Among 13 films that contain tantalum, we look for a work function of 4.18 eV, within 0.06 eV. One candidate at a time, r2SCAN calculations in the unnamed code give the work function.

Previous calculations supply the mean nearest-neighbour distance for all candidates. We list them here.

```
candidate          crystal structure                     film  mean nearest-neighbour distance (Å)
HfTa2C3(001)                    Immm                   14.4 Å                               2.2120
Zr2TaSiC4(11-20)                P3m1                    8.5 Å                               2.0055
Ta6Nb(10-10)                     R-3                   10.6 Å                               2.7649
Ta2C(10-10)                CdI2 type                   16.1 Å                               2.1633
TaW(100)                        Cmmm                    6.4 Å                               2.6416
Ta5Nb3Pd(100)                      –  10 Å, Nb at the surface                               2.7084
Ti2Ta3NbSi6(100)                   –  10 Å, Nb at the surface                               2.5717
Ta10NiRuW8(110)                    –   9 Å, Ni at the surface                               2.6907
Ti3Ta2AlC3(11-20)                  –   9 Å, Al at the surface                               2.0735
TiTaSi4(100)                    Amm2                    5.3 Å                               2.4768
TaSi2(11-20)                  P6_222                    6.4 Å                               2.5274
Ta4N5(001)                      I4/m                    6.4 Å                               2.0565
Ta10Si3Pb2(101)                    –  10 Å, Pb at the surface                               2.6032
```

Earlier results for films that contain tantalum show that those with a larger mean nearest-neighbour distance mostly have a larger work function. We use this to guide the choice.

We start with Ta6Nb(10-10), which gives 4.40 eV.

The result is too high. Next comes Ta10NiRuW8(110), whose mean nearest-neighbour distance is smaller at 2.6907 Å, and it yields 4.80 eV.

The result for Ta10NiRuW8(110) moves away from the target, against the rule of thumb, so the mean nearest-neighbour distance does not decide everything. Since the value is too high, we try TaSi2(11-20), which has a smaller mean nearest-neighbour distance (2.5274 Å). It gives 4.28 eV.

Fitting a straight line to the last two results gives about 2.4960 Å for the mean nearest-neighbour distance. The closest candidate left is TiTaSi4(100) (2.4768 Å), which yields 4.68 eV.

Contrary to the rule of thumb, the value for TiTaSi4(100) lies further off, so the mean nearest-neighbour distance is not the whole story. We need a lower result, so we take Ta2C(10-10), with a smaller mean nearest-neighbour distance of 2.1633 Å. The calculation gives 3.71 eV.

The value falls short, and HfTa2C3(001) (mean nearest-neighbour distance 2.2120 Å, which is larger) comes next, giving 4.16 eV.

This crystal matches the target of 4.18 eV, and the search ends.